For ZrSi2GeO8 (P3), we search for the pressure that brings the lattice parameter a to 4.9086 Å, accepting any result within 0.0200 Å. All runs use PBE in GPAW 26.7.0. Runs are available at 0, 2, 4 and 8 GPa and at no other settings.

The first run, at 0 GPa, gives 5.3419 Å. The value obtained so far is too high. Since pressure usually shortens the lattice parameters, the next run uses 4 GPa, which gives 5.0494 Å. The last step did not go far enough, although its direction was right. A run further along, at 8 GPa, yields 4.8998 Å. With this result inside the tolerance, we stop after three runs. An interpolation between the runs suggests that the value would be exactly 4.9086 Å at about 7.76 GPa.